### Screening crystals of space group Immm for a target maximum atomic spin moment

This search looked for a crystal among 13 crystals of space group Immm whose maximum atomic spin moment was 2.2 μB to within 0.2 μB. Each candidate was calculated separately with PBE+U in VASP 6.6.1. Values of volume per atom for each candidate, taken from earlier calculations, were as follows.

```
candidate,volume per atom (Å³)
Ba2Fe2CuO5,14.65
NaFe3Ir4O12,11.08
BaCaV2O7,12.83
Ba2GdInTl10,32.39
Sr2Fe2CuO5,13.35
Gd3Ni6Si4P2,14.93
Eu3Co4Si4,17.95
Li2La2Cr3O10,11.22
EuCo6Si6,12.56
Sr3Co2O5,14.63
Ca3Mn2O5,13.22
GdY2Zn4Sn4,23.00
Gd3Ga8Pt3,18.82
```

In earlier results for crystals of space group Immm, a larger maximum atomic spin moment was mostly found where the volume per atom was larger. This trend guided the search.

The search began with Gd3Ni6Si4P2, whose maximum atomic spin moment came out as 6.9 μB. Being too high, the value called for a crystal with a smaller volume per atom. Li2La2Cr3O10, at 11.22 Å³, was chosen and gave 2.1 μB. This crystal met the tolerance, and the search ended with it. In total, two runs were made.